The task is to find the thickness of a film with (10-10) faces at which AlSb (wurtzite) has a band gap of 1.841 eV, within 0.040 eV. The runs use PBEsol in VASP 6.6.1. The set of possible settings is fixed. It consists of 3.8, 7.5, 11.3 and 15 Å.

A first calculation at 11.3 Å yields 0.964 eV. Too low. A single run cannot tell which way to go. The next run is at 7.5 Å: 1.027 eV. Go further in the same direction. At 3.8 Å, the result is 1.825 eV. That meets the tolerance, and the search stops after three runs.